### Crystals of two elements: screening by elastic constant C11

The elastic constant C11 of 8 crystals of two elements is calculated one by one with PW91 in SIESTA until one comes to 104.08 GPa within 10.00 GPa.

Known volume per atom of the candidates, from earlier calculations:

```
candidate           volume per atom (Å³)
SrGa2 (P6/mmm)                      26.4
Nb3Si (Pm-3n)                       16.8
ZrN (rock salt)                     12.2
Cu3Pd (Cu3Au type)                  12.7
CoSi2 (fluorite)                    13.0
LiMg (CsCl type)                    20.3
CdSe (zinc blende)                  29.2
ZnAg (CsCl type)                    15.8
```

Among crystals of two elements, a larger volume per atom has mostly gone with a lower elastic constant C11 in earlier results. The choice of the next candidate relies on this, within crystals of two elements only.

The first candidate is ZrN, with an elastic constant C11 of 528.48 GPa. The result exceeds the target. Next is SrGa2, whose volume per atom is larger at 26.4 Å³, and it gives 102.59 GPa. With this result the crystal meets the target of 104.08 GPa, after two runs in all.